Finding the biaxial strain in the (0001) plane at which Zr2Ti3N5 (R-3m) reaches a chosen volume per atom

The aim here is to find the biaxial strain in the (0001) plane at which the volume per atom of Zr2Ti3N5 (R-3m) reaches 10.71 Å³, within 0.04 Å³. This is done with calculations using PBEsol in VASP. Only a fixed set of settings is available for the runs, namely -3, -1.5, 0, +1.5 and +3 %.

Starting at 0 %, the calculated value is 10.31 Å³. Because stretching a crystal usually gives it more volume, and the value at this point is too low, it makes sense to move to +3 %. This run gave 10.69 Å³. This meets the target of 10.71 Å³ within the tolerance, and the search ends.